Finding a target effective hole mass among crystals that contain sodium

We search 10 crystals that contain sodium for one whose effective hole mass equals 1.27 mₑ within 0.07 mₑ. Each candidate requires a calculation with PBE, carried out in Elk. The geometries entering these calculations come from an earlier relaxation with PBEsol. The table below lists the band gap of every candidate, taken from earlier calculations.

| candidate | band gap (eV) |
|---|---|
| Na2MgF4 (I4/mmm) | 5.9 |
| NaI (rock salt) | 3.7 |
| KNaI2 (R-3m) | 3.8 |
| Na2Te (antifluorite) | 2.1 |
| NaF (rock salt) | 6.3 |
| NaBrF (I4/mmm) | 0.9 |
| NaScO2 (R-3m) | 4.1 |
| Na3LiH4 (Pm-3m) | 3.6 |
| NaBr (rock salt) | 4.2 |
| NaCl (rock salt) | 5.2 |

The choice is guided by earlier results for crystals that contain sodium, which show that those with a larger band gap mostly have a larger effective hole mass. The search opens with NaBrF. Its effective hole mass is 1.16 mₑ. Too low. We move to a larger band gap and take Na2Te, whose band gap is 2.1 eV. The result is 0.64 mₑ. For Na2Te, the value moved away from the target, contrary to the rule of thumb. Evidently the band gap does not decide the outcome alone, and the search goes on. Since the value lies below the target, Na3LiH4 follows, with its larger band gap of 3.6 eV. It yields 1.02 mₑ. A linear estimate from the last two results suggests a band gap of about 4.6 eV. The closest remaining candidate is NaBr, at 4.2 eV, which yields 0.98 mₑ. The calculation for NaBr does not follow the rule of thumb, since it moved away from the target. The band gap alone is therefore not decisive, and the search continues. Since the value lies below the target, NaCl follows, with its larger band gap of 5.2 eV. It yields 1.29 mₑ. With this value the target of 1.27 mₑ is met within the tolerance, and this crystal is taken as the one sought.